Goal: a density of 5.726 g/cm³, within 0.200 g/cm³, among 13 crystals that contain titanium. Candidates are run singly with PBEsol in Quantum ESPRESSO 7.5. Each candidate's mean atomic mass is known in advance:

| candidate | structure | mean atomic mass (u) |
|---|---|---|
| TiP | rock salt | 39.42 |
| TiSiN2O | Cm | 23.99 |
| TiTaCo6 | P-6m2 | 72.80 |
| Li7TiO6 | R3 | 13.75 |
| HfTiO4 | Pmmm | 48.39 |
| TiNbN2 | R3m | 42.20 |
| Hf2TiNbSi4 | Pmmm | 76.26 |
| HfTiO4 | Pmn2_1 | 48.39 |
| CsLaTi2S6 | P-6m2 | 55.99 |
| Zr2HfTiO8 | I-42m | 44.73 |
| Zr2TiPtSi4 | Pm | 67.22 |
| ZrTi7N8 | C2/m | 33.65 |
| BaTi2O5 | C2 | 39.13 |

For crystals that contain titanium, earlier results link a higher mean atomic mass to a higher density in most cases. This trend guides which candidate comes next.

The search starts with TiP: density is 4.373 g/cm³. To raise the value, HfTiO4 (Pmmm) (mean atomic mass 48.39 u, so higher) is tried: 7.012 g/cm³. Estimating linearly, the target corresponds to a mean atomic mass of about 44.02 u. Zr2HfTiO8, at 44.73 u, is run next and gives 6.841 g/cm³. TiNbN2 follows, chosen for its lower mean atomic mass of 42.20 u. Result: 5.634 g/cm³. Search complete: TiNbN2, with 5.634 g/cm³, after four runs.